We search 12 point defects in crystals that contain nitrogen for one with a change in volume per atom of 11.987 % to within 0.500 %, computing each candidate in turn with PBE in GPAW.

The table lists the distance to the site's neighbours for every candidate, taken from previous calculations.

<table>
<tr><th>candidate</th><th>crystal structure</th><th>defect</th><th>mean distance to neighbours (Å)</th></tr>
<tr><td>Zr6CN3</td><td>R3</td><td>S-doped, cell of 30 atoms</td><td>2.47</td></tr>
<tr><td>Hf3CN2</td><td>P-3m1</td><td>16.7% Pb</td><td>2.89</td></tr>
<tr><td>YScInN3</td><td>Cmcm</td><td>S-doped, cell of 24 atoms</td><td>2.59</td></tr>
<tr><td>NbMoN2</td><td>P3m1</td><td>6.25% Se</td><td>2.42</td></tr>
<tr><td>MgZrN2</td><td>R-3m</td><td>Al-doped, cell of 28 atoms</td><td>2.18</td></tr>
<tr><td>Ge2SiN4</td><td>I-42d</td><td>Bi-doped, cell of 28 atoms</td><td>2.19</td></tr>
<tr><td>Hf4C3N</td><td>Pm-3m</td><td>Nb-doped, cell of 32 atoms</td><td>2.28</td></tr>
<tr><td>HfMoN2</td><td>P-6m2</td><td>25% C</td><td>2.22</td></tr>
<tr><td>Ti2CN</td><td>R-3m</td><td>12.5% Zr</td><td>2.22</td></tr>
<tr><td>YSc2InN4</td><td>I-4m2</td><td>Hf-doped, cell of 32 atoms</td><td>2.25</td></tr>
<tr><td>ZrN</td><td>NiAs type</td><td>25% P</td><td>2.63</td></tr>
<tr><td>TaNbCN</td><td>P3m1</td><td>25% H</td><td>2.30</td></tr>
</table>

The choice of the next candidate follows a trend seen in earlier results for point defects in crystals that contain nitrogen: a larger distance to the site's neighbours mostly accompanies a larger change in volume per atom.

1. Starting with Bi-doped Ge2SiN4, we obtain a change in volume per atom of 4.717 %.
2. Too low: the next candidate needs a larger distance to the site's neighbours. S-doped YScInN3, at 2.59 Å, yields 6.227 %.
3. The result falls short of the target. We turn to Hf3CN2 with 16.7% Pb, whose distance to the site's neighbours is larger at 2.89 Å, and obtain 11.596 %.

Hf3CN2 with 16.7% Pb gives 11.596 %, which meets the target of 11.987 %. In total, three runs were needed.